# Selection by Young's modulus within a set of crystals that contain sulfur

Which of the 10 crystals that contain sulfur has a Young's modulus of 44.32 GPa, within 1.00 GPa? To answer this, candidates were calculated one after another with PET-OMat-S+D3(BJ) in UPET 0.3.1. For reference, the previously calculated formation energy of each candidate is given in the table.

| candidate | structure | formation energy (eV/atom) |
|---|---|---|
| Al3Se2S | Cm | -0.7340 |
| WMoTe2S2 | Cm | -0.5444 |
| WMo3S8 | Cmcm | -0.9961 |
| Sb6Te4Se3S2 | Cm | -0.2130 |
| Mg3Zn3Hg2Se4S4 | P1 | -0.8222 |
| Ga5InSe4S2 | Cm | -0.5858 |
| ZrHf3SeS7 | Cm | -1.6531 |
| BiSbSeS2 | R3m | -0.3907 |
| PtSnS4 | P2/m | -0.5251 |
| SbAsS3 | C2/m | -0.2601 |

Among crystals that contain sulfur, earlier results show that a higher formation energy generally goes with a lower Young's modulus. This trend guided the choice of candidates.

Mg3Zn3Hg2Se4S4 was calculated first, with a Young's modulus of 52.08 GPa.

Since the value was too high, Al3Se2S was calculated next, its formation energy of -0.7340 eV/atom being higher. The result was 43.77 GPa.

As the value lies within the tolerance, this is the crystal sought, found after two runs.